At which biaxial strain in the (001) plane does the minimum direct gap of Sr2MgWO6 (I4/m) reach 3.376 eV, within 0.010 eV? This is determined here through PBEsol calculations in CP2K 2026.2. Results can be obtained at -3, -2, -1 and 0 %. Intermediate or additional settings are not available.

The first run, at 0 %, gives 3.157 eV. An extreme setting was used for the first run, and the resulting value fell short of the target. The remaining settings all lie on one side of it. Of these, -2 % came next and gave 3.280 eV.

From the last two runs, a linear estimate puts the target at approximately -3.6 %. The nearest setting that can be used is -3 %, which gives 3.371 eV. With this result inside the tolerance, the search stops.